We want the pressure at which CrInFeCu (P4mm) has a mean nearest-neighbour distance of 2.52 Å, with a tolerance of 0.01 Å. Each run is a PBEsol calculation in VASP 6.6.1. For this question, the set of allowed settings is fixed: 0, 2, 4 and 8 GPa.

Run 1 is at 0 GPa and gives 2.56 Å. At this point the result is too high. It is known that pressure usually brings the atoms closer together. Applying this, the next setting is 2 GPa, and the run gives 2.54 Å.

A straight line through the last two runs reaches the target at about 4.0 GPa. The nearest available setting is 4 GPa, and it gives 2.52 Å. The value is close enough to the target of 2.52 Å, so no further run is needed.